Which of 11 crystals that contain oxygen has a band gap of 4.58 eV, within 0.10 eV? We calculate the band gap one candidate at a time with PBEsol in CP2K.

Known values of the mean nearest-neighbour distance, taken from earlier calculations, are given for all candidates in the table.

```json
[
  {"candidate": "SrHfO3 (P4/mbm)", "mean nearest-neighbour distance (Å)": 2.1755},
  {"candidate": "TiGeO4 (P312)", "mean nearest-neighbour distance (Å)": 1.7680},
  {"candidate": "Na3SbO4 (I-43m)", "mean nearest-neighbour distance (Å)": 2.1344},
  {"candidate": "Sr2TaBiO6 (C2/m)", "mean nearest-neighbour distance (Å)": 2.1260},
  {"candidate": "Ca2ZrTiO6 (P4mm)", "mean nearest-neighbour distance (Å)": 2.0342},
  {"candidate": "MgWO4 (I4_1/amd)", "mean nearest-neighbour distance (Å)": 1.8241},
  {"candidate": "NaClO4 (P4_2/nmc)", "mean nearest-neighbour distance (Å)": 1.6681},
  {"candidate": "Ba3Sn2O7 (I4/mmm)", "mean nearest-neighbour distance (Å)": 2.2616},
  {"candidate": "YGaO3 (R-3c)", "mean nearest-neighbour distance (Å)": 2.0214},
  {"candidate": "Sr2ZrTiO6 (Pmm2)", "mean nearest-neighbour distance (Å)": 2.0890},
  {"candidate": "In2O3 (R-3)", "mean nearest-neighbour distance (Å)": 2.1391}
]
```

Among crystals that contain oxygen, a larger mean nearest-neighbour distance has mostly gone with a smaller band gap in earlier results, and the search uses this as a guide. First up is Ca2ZrTiO6: 2.21 eV. Too low. Moving to a smaller mean nearest-neighbour distance, we try NaClO4 (1.6681 Å) and get 4.58 eV. The search is therefore over: this crystal meets 4.58 eV.